The task is to find, among 10 crystals with the Heusler structure, one with a maximum zone-centre phonon frequency without LO shift of 252.15 cm⁻¹ within 4.00 cm⁻¹. Candidates are calculated one after another using PET-OMat-S in UPET.

The following table gives the mean nearest-neighbour distance for each candidate, as found in earlier calculations.

| candidate | mean nearest-neighbour distance (Å) |
|---|---|
| AlRu2Mo | 2.65 |
| MgInPd2 | 2.81 |
| Zr2HfAl | 3.01 |
| Zr2HfIn | 3.07 |
| NbRuMo2 | 2.74 |
| MgNi2Sb | 2.67 |
| Zr2HfGa | 2.99 |
| CuAu2Sn | 2.87 |
| CoNi2Sn | 2.57 |
| Co2NiGe | 2.45 |

In earlier results for crystals with the Heusler structure, crystals with a larger mean nearest-neighbour distance have usually had a lower maximum zone-centre phonon frequency without LO shift. The search makes use of this trend.

The search begins with Zr2HfIn, for which the result is 166.23 cm⁻¹.

The value lies below the target, and the next choice is therefore NbRuMo2, with a smaller mean nearest-neighbour distance of 2.74 Å. Its result is 205.82 cm⁻¹.

Since the value is too low, we try CoNi2Sn, whose mean nearest-neighbour distance is smaller at 2.57 Å. The result is 214.98 cm⁻¹.

This is too low, so the next candidate should have a smaller mean nearest-neighbour distance: Co2NiGe, with 2.45 Å. It gives 254.35 cm⁻¹.

The target of 252.15 cm⁻¹ is met within the tolerance, so this is the crystal we wanted.